### Picking one of the crystals of four elements by its effective hole mass

The question was which of 12 crystals of four elements had an effective hole mass of 0.97 mₑ, within 0.08 mₑ. We calculated the effective hole mass one candidate at a time, with r2SCAN in the unnamed code.

Earlier work had computed the minimum direct gap for all candidates. The values follow.

| candidate | structure | minimum direct gap (eV) |
|---|---|---|
| Hf4PdPt3Ge4 | P-43m | 1.0 |
| ScGaSi2O7 | C2 | 4.9 |
| ScTaPb2O6 | Fm-3m | 3.1 |
| HfSiGe2O8 | C2/m | 3.2 |
| Cu2B2SeS3 | C2 | 1.8 |
| AlGa2In3As6 | P3m1 | 0.4 |
| YAlBN3 | P3m1 | 2.3 |
| Zn3Hg3Se2S4 | P3m1 | 0.6 |
| Mg2Cd2HgTe5 | R3m | 0.9 |
| Mg4TiSiO8 | F-43m | 5.2 |
| AlTlAsP | Pmm2 | 0.5 |
| CuCSN | R3m | 2.8 |

The choice followed earlier results for crystals of four elements. In these, the effective hole mass was mostly larger where the minimum direct gap was larger.

We started with AlTlAsP. It gave 0.10 mₑ. Too low. The next candidate needed a larger minimum direct gap. YAlBN3 had 2.3 eV and gave 0.94 mₑ. This was the one. It met the target of 0.97 mₑ, and the search ended after two runs.